This entry records a search for the strain along [010] under uniaxial stress at which SnSiO4 (P2) has a uniaxial stress of −0.255 GPa, to within 0.070 GPa. All runs use rigid-ion Morse in LAMMPS 22 Jul 2025. Only the settings -2, -1, +1 and +2 % were available for the calculations.

The first run, at +1 %, gave 0.401 GPa. It is known that more stretching needs more tensile stress. As the present value is too high, the search moved to −2 %, which gave −0.523 GPa.

The last two results, joined by a straight line, indicate roughly −1.1 %. At −1 %, the closest setting, the result was −0.275 GPa. The result agrees with the target of −0.255 GPa within the tolerance, so no further runs are needed. The search took three runs.